### A search over the strain along [0001] under uniaxial stress for the density of states near the Fermi level of TaCrWC (P-3m1)

Using PBEsol as run in FLEUR, calculations are performed for TaCrWC (P-3m1) at several values of the strain along [0001] under uniaxial stress until its density of states near the Fermi level lies within 0.005 states/eV per atom of 0.758 states/eV per atom. Before these calculations, the structures were relaxed with a different method, LDA. Runs can be carried out only at -2.4, -1.2, 0, +1.2 and +2.4 %, so the answer has to be found among these settings.

The search begins at +1.2 %, where the result is 0.830 states/eV per atom. With the value above the target and only one run available, it is not clear in which direction to proceed, so the setting is tried at -1.2 % as well. This gives 0.774 states/eV per atom.

A straight line through the last two results reaches the target at about -1.9 %. The nearest available setting is -2.4 %, which gives 0.755 states/eV per atom. This is within the tolerance, and the search ends here after three runs.